The goal is to find the biaxial strain in the (010) plane that gives MgZn5O6 (C222) an in-plane stress of 0.8 GPa, within 0.2 GPa. Calculations with PET-OMAD-S in UPET are used for this. Results can be computed for -1.6, -0.8, +0.8 and +1.6 %, but not for any other setting.

The first run, at +1.6 %, gives 1.5 GPa. So far the result is too high. Since more stretching needs more tensile stress, the next setting should be +0.8 %. The run with +0.8 % gives 0.8 GPa. The result matches 0.8 GPa within the tolerance. So the search stops after two runs.